## Screening of crystals that contain arsenic for a specified net spin moment per atom

This memo sets out a search among 10 crystals that contain arsenic for a net spin moment per atom of 1.3 μB within 0.1 μB, calculating one candidate at a time with PBE in the unnamed code.

Previous calculations provide the density of states at the Fermi level for each candidate, as follows.

```
candidate,DOS at the Fermi level (states/eV per atom)
Mn3Pd3AsP2 (P-62m),0.50
Mn3Cu3AsP2 (P-62m),0.64
Mn3Ni3AsP2 (P-62m),0.79
RbBaFe4As4 (Cmmm),0.89
Mn3Co3SbAsP (P-6),0.56
Mn3Co3AsP2 (P-62m),0.49
RbKFe4As4 (Cmmm),0.88
Mn3Ru3AsP2 (P-62m),0.53
CsRbFe4As4 (Cmmm),0.87
BaMnPbAs (Imm2),0.53
```

Among crystals that contain arsenic, a higher density of states at the Fermi level has generally gone with a smaller net spin moment per atom in earlier results, and the search is steered accordingly.

We began with RbKFe4As4, which gives 0.3 μB. Next comes Mn3Ru3AsP2, chosen for its lower density of states at the Fermi level of 0.53 states/eV per atom because the last result was too low, and it yields 1.3 μB. That matches the target of 1.3 μB, so this is the crystal being looked for.